# Searching crystals that contain titanium for a wanted shear modulus

Among 13 crystals that contain titanium, we look for one that reaches a shear modulus of 58.7 GPa, within 4.0 GPa, calculating each candidate with PET-OMAD-S in UPET.

For each candidate, the formation energy is already known from earlier calculations:

| candidate | structure | formation energy (eV/atom) |
|---|---|---|
| TiAlW2 | P4/mmm | 0.0745 |
| TiTa3C4 | P4/mmm | -0.7951 |
| Ti2SiGe | Pmmm | -0.5715 |
| HfTiN2 | P4/nmm | -1.9284 |
| Ti3NbC4 | Pm-3m | -0.8867 |
| ZrHf2Ti2N5 | Imm2 | -1.9247 |
| Hf2Ti5N7 | Immm | -1.9334 |
| HfTi3Si2Ge2 | Pm | -0.7731 |
| TiVGe2 | Pmm2 | -0.3577 |
| Ti6Ga2B | P-62m | -0.4658 |
| Hf2TiC3 | Immm | -0.9406 |
| TiNbAl10 | R-3 | -0.2251 |
| ZrTi2C3 | Immm | -0.8648 |

The choice follows a trend from earlier results for crystals that contain titanium: those with a higher formation energy mostly have a lower shear modulus. Starting with Hf2TiC3, we find a shear modulus of 160.1 GPa. Too high, so we pick a crystal with a higher formation energy, namely TiAlW2 at 0.0745 eV/atom. It yields 58.5 GPa. The crystal thus fulfils the condition, and the search ends after two runs.